### Finding the biaxial strain in the (0001) plane that gives SiC (wurtzite) the band gap I want

The aim is to locate the biaxial strain in the (0001) plane for which the band gap of SiC (wurtzite) comes to 1.85 eV within 0.02 eV, using PBEsol in Elk 10.4.9. The calculations can only be done at -2, -1, 0, +1 and +2 %, not at values in between.

The first run, at +2 %, gives 2.27 eV. The first run used the setting at the very end of the range, and its result was too high, so the search continued with the settings on the only side left, beginning with +1 %. It gave 2.25 eV.

Continuing in the same direction to 0 %, since the previous step did not go far enough, gives 2.13 eV. A straight line through the last two runs reaches the target at about -2.3 %. The nearest available setting is -2 %, which gives 1.85 eV. This is close enough to the target of 1.85 eV, and the search ends after four runs.